We search 9 crystals that contain nitrogen for an elastic constant C12 of 185.92 GPa. The tolerance is 4.00 GPa. Candidates are calculated one after the other with PBEsol in VASP.

For each candidate, the volume per atom is known from earlier calculations. The values are as follows.

| candidate | volume per atom (Å³) |
|---|---|
| Ga3InAs2N2 (P3m1) | 17.626 |
| Nb6C5N (P-31m) | 10.874 |
| Zr2Hf2CN3 (P-3m1) | 11.805 |
| KYCdN2 (P-4m2) | 21.928 |
| YScN2 (P-4m2) | 15.945 |
| YScAlN3 (P3m1) | 11.247 |
| Ga2InN3 (P3m1) | 12.705 |
| ScInN2 (P4/nmm) | 11.904 |
| YScAl2N4 (R-3m) | 10.516 |

This trend holds for crystals that contain nitrogen in earlier results: a larger volume per atom mostly means a lower elastic constant C12. It guides the next choice. First, KYCdN2: the elastic constant C12 is 61.19 GPa. Since this is too low, a crystal with a smaller volume per atom is taken next: Nb6C5N, with a volume per atom of 10.874 Å³, which gives 183.51 GPa. With 183.51 GPa, Nb6C5N meets the target.